## Locating a crystal with a set minimum direct gap among crystals with the wurtzite structure

Task: find which of 10 crystals with the wurtzite structure has a minimum direct gap of 5.685 eV, within 0.200 eV. The minimum direct gap is calculated for one candidate at a time with TASK in GPAW 26.7.0. The geometries were taken from a previous relaxation with PBEsol.

Candidates and their known mean atomic masses:

```json
[
  {"candidate": "CdS", "mean atomic mass (u)": 72.2},
  {"candidate": "ZnS", "mean atomic mass (u)": 48.7},
  {"candidate": "BeO", "mean atomic mass (u)": 12.5},
  {"candidate": "BeSe", "mean atomic mass (u)": 44.0},
  {"candidate": "AlP", "mean atomic mass (u)": 29.0},
  {"candidate": "ZnTe", "mean atomic mass (u)": 96.5},
  {"candidate": "ZnO", "mean atomic mass (u)": 40.7},
  {"candidate": "CdSe", "mean atomic mass (u)": 95.7},
  {"candidate": "AlN", "mean atomic mass (u)": 20.5},
  {"candidate": "GaAs", "mean atomic mass (u)": 72.3}
]
```

For crystals with the wurtzite structure, earlier results link a higher mean atomic mass to a mostly smaller minimum direct gap. The next candidate is chosen on that basis.

The first candidate is CdS. Its minimum direct gap comes out as 2.724 eV. The result is too low. ZnO, with a lower mean atomic mass (40.7 u), follows and gives 2.045 eV. The value for ZnO went the wrong way, which shows that mean atomic mass is not all that counts. The search proceeds. Since the result is below target, AlN is chosen for its lower mean atomic mass of 20.5 u. It gives 5.796 eV. That matches the target of 5.685 eV, so this crystal is the one sought. The search is complete after three runs.